Among 9 crystals that contain arsenic, we look for one with a band gap of 1.745 eV, within 0.040 eV. The band gap is calculated with PBE0@PBE in GPAW 26.7.0 for one candidate after another. Before these calculations, the structures were relaxed with a different method, LDA.

Before any calculation, we already know the mean atomic mass of each candidate, as listed below.

| candidate | structure | mean atomic mass (u) |
|---|---|---|
| Al4GaAs5 | Imm2 | 55.23 |
| Al3Sb2As | Imm2 | 66.56 |
| Ga3AlAs4 | Pm | 66.98 |
| Al3AsP2 | P3m1 | 36.30 |
| Ga2AsP | R3m | 61.34 |
| ZnGeAs2 | I-42d | 71.96 |
| Pb3AsPO8 | R3m | 65.81 |
| Al2AsP | P-4m2 | 39.96 |
| Ga7InAs8 | P3m1 | 75.14 |

For crystals that contain arsenic, earlier results suggest that mean atomic mass and band gap mostly move in opposite directions. A candidate with a higher mean atomic mass is therefore likely to have a smaller band gap, and we choose accordingly.

1. First we calculate Ga2AsP and find 2.684 eV.
2. The value lies above the target. Moving to a higher mean atomic mass, we calculate Ga7InAs8, whose mean atomic mass is 75.14 u, and get 1.638 eV.
3. A straight line through the last two results puts the target at a mean atomic mass of about 73.73 u. Among the crystals left, ZnGeAs2 comes nearest, with 71.96 u, and it gives 1.743 eV.

That is close enough to the target of 1.745 eV, so this crystal is our answer.